Targeting a specified density in CoCuAu2 (C2/m) through control of biaxial strain in the (100) plane

Calculations with PBEsol, performed in GPAW 26.7.0, are used to determine the biaxial strain in the (100) plane at which the density of CoCuAu2 (C2/m) equals 14.933 g/cm³ to within 0.020 g/cm³. Calculations are available only at the following settings: -1, 0, +1 and +2 %.

The initial setting is 0 %. This gives 14.775 g/cm³. So far the value is too low. It is known that stretching a crystal usually lowers its density. The search therefore moves to -1 %, and the result is 14.935 g/cm³. The result lies within the tolerance, so the search is concluded. Interpolated between the runs, the setting that gives exactly 14.933 g/cm³ lies near -0.99 %.